### Which strain along [110] under uniaxial stress brings the density of states near the Fermi level of Mn3Ga (Fm-3m) to a set value

At which strain along [110] under uniaxial stress does Mn3Ga (Fm-3m) have a density of states near the Fermi level of 0.64 states/eV per atom, within 0.01 states/eV per atom? To find out, we run PBE calculations in CP2K 2026.2 at several settings. Before these calculations, the structures were relaxed with PBEsol, which is not the method used for the values themselves. Here the available settings are 0, +1.5, +3 and +4.5 %, and results exist for no others.

A first calculation at 0 % yields 0.80 states/eV per atom.

We started at one end of the available settings, and the value there is too high. Only the settings on the opposite side can help, so the next run uses +1.5 % and yields 0.74 states/eV per atom.

On a straight line through the last two points, the target lies at about +4.0 %. The closest setting we can use is +4.5 %, and there the result is 0.64 states/eV per atom.

This is within the tolerance, so the search ends here after three runs.

For reference, all of these runs are collected in the following table in the order they were made.

```json
[
  {"strain (%)": 0, "DOS within 0.2 eV of the Fermi level (states/eV per atom)": 0.80},
  {"strain (%)": 1.5, "DOS within 0.2 eV of the Fermi level (states/eV per atom)": 0.74},
  {"strain (%)": 4.5, "DOS within 0.2 eV of the Fermi level (states/eV per atom)": 0.64}
]
```